**Finding a target defect formation energy among aluminium vacancies**

Goal: a defect formation energy of 2.13 eV, to within 0.50 eV. The candidates are 11 aluminium vacancies. LDA calculations in VASP are run for one at a time. From earlier calculations, we already have the outward shift of the neighbours for each candidate:

| candidate | crystal structure | defect | mean outward shift of neighbours (Å) |
|---|---|---|---|
| Ta2NbAl9 | C2/m | Al vacancy (site 2 of 4), cell of 23 atoms | -0.05 |
| MgAl2 | P-3m1 | Al vacancy, cell of 26 atoms | -0.01 |
| Al3GaO6 | R3 | Al vacancy (site 3 of 3), cell of 39 atoms | 0.17 |
| Al10WMo | P312 | Al vacancy (site 5 of 5), cell of 35 atoms | -0.03 |
| AlAg | WC type | Al vacancy, cell of 35 atoms | -0.04 |
| AlRe2B2 | Cmmm | Al vacancy, cell of 24 atoms | -0.01 |
| Zn2Al3GaO8 | Cm | Al vacancy (site 2 of 3), cell of 27 atoms | 0.24 |
| Al3InN4 | Pm-3m | Al vacancy, cell of 31 atoms | 0.18 |
| Al2AsP | P3m1 | Al vacancy (next to 1 As and 3 P), cell of 31 atoms | -0.02 |
| AlGaO3 | C2/m | Al vacancy, cell of 29 atoms | 0.19 |
| Al2GaInO6 | Cm | Al vacancy (site 2 of 2), cell of 29 atoms | 0.19 |

We can use a trend here. Earlier results for aluminium vacancies show that the defect formation energy is mostly higher where the outward shift of the neighbours is larger. This points to the next candidate.

We start with the Al vacancy in Al2GaInO6. The result is 11.93 eV.

The value is above the target. Next is the Al vacancy in Al10WMo, with a smaller outward shift of the neighbours of -0.03 Å. It gives 2.11 eV.

That is close enough to 2.13 eV. The search ends after two runs.